Search over pressure for a chosen linear thermal expansion coefficient at 300 K of IrO2 (rutile)

At which pressure does the linear thermal expansion coefficient at 300 K of IrO2 (rutile) come to 1.6 ×10⁻⁶/K, within 0.1 ×10⁻⁶/K? The search answers this with PBEsol calculations in VASP 6.6.1. Calculations are available only at 0, 3, 6, 9 and 12 GPa.

The search starts at 0 GPa. The result is 2.7 ×10⁻⁶/K.

The first run used an extreme setting. Its value was too high. Only settings on one side remain. The next run uses 3 GPa. It gives 2.4 ×10⁻⁶/K.

A linear estimate from the last two runs puts the target near 11.0 GPa. The closest setting that can be used is 12 GPa. The run there gives 1.6 ×10⁻⁶/K.

This is within the tolerance. The search ends here.